Among 11 crystals of two elements, one with a degree of spin polarisation near the Fermi level of 58.01 % (tolerance 2.00 %) is sought. Candidates are calculated one by one using revPBE in SIESTA.

Earlier calculations give the following values of volume per atom for the candidates.

| candidate | volume per atom (Å³) |
|---|---|
| FeNi (P4/mmm) | 11.675 |
| Co2Cu (P4/mmm) | 14.048 |
| MnPt3 (Cu3Au type) | 15.411 |
| Ni4N (Pm-3m) | 10.626 |
| ZrCu (CsCl type) | 17.725 |
| IrRu (CsCl type) | 14.916 |
| FePt3 (Cu3Au type) | 15.210 |
| FePd3 (Cu3Au type) | 14.970 |
| MnNi3 (Cu3Au type) | 11.634 |
| CoCu2 (P-3m1) | 11.912 |
| MnZn (CsCl type) | 14.200 |

Earlier results for crystals of two elements show that those with a larger volume per atom mostly have a lower degree of spin polarisation near the Fermi level. This guides the choice of candidates. First candidate: MnPt3. Calculated degree of spin polarisation near the Fermi level: 17.55 %. Below target. The next candidate, CoCu2, has a smaller volume per atom of 11.912 Å³ and returns 59.00 %. The value agrees with 58.01 % within tolerance, which identifies this crystal as the one being searched for.